**Search for the pressure at which MgAu (CsCl type) reaches a given mean nearest-neighbour distance**

The search looks for the pressure that brings the mean nearest-neighbour distance of MgAu (CsCl type) to 2.78 Å within 0.01 Å, using PBEsol calculations in VASP. Calculations can be run at 0, 5, 10 and 15 GPa and at no other settings.

Run 1 at 0 GPa: 2.82 Å. With the value too high, the search moves toward 10 GPa because pressure usually brings the atoms closer together. That run gives 2.74 Å. The last two runs give a linear estimate of about 5.0 GPa, so the next run is at 5 GPa, the nearest available setting. It gives 2.78 Å. The tolerance is met, which completes the search after three runs.